We want to find the share of Pb replaced by Sn at which LaPb3 (Cu3Au type) has a longitudinal speed of sound of 2.3 km/s, to within 0.1 km/s. The calculations are done with PET-OMAD-S in UPET. Each run must use one of the settings 0, 33.3, 66.7 and 100 %. Other settings are not available.

Run 1 is made at 33.3 %. Result: 2.5 km/s. The value is above the target. A single run does not show the direction, so we try 100 % next and obtain 3.2 km/s.

Drawing a straight line through the last two results, we expect the target near 14 %. The closest setting we can use is 0 %. It gives 2.3 km/s. The result is within the tolerance, which completes the search. In total we made three runs.